For Li2TaNbO6 (R-3), the minimum direct gap depends on the biaxial strain in the (0001) plane. We look for the setting that gives 2.942 eV, within 0.006 eV, using PBE in CP2K. Not every setting can be computed. The runs are limited to -1, 0, +1 and +2 %.

The first run, at −1 %, gives 3.068 eV. The first setting tried was the outermost one available. The value it produced was too high. Only one direction is left open. The next run uses +1 % and returns 2.985 eV. From the last two points, a straight line predicts the target at roughly +2.0 %. At +2 %, the nearest available setting, we get 2.939 eV. That is close enough to 2.942 eV, and we can stop here.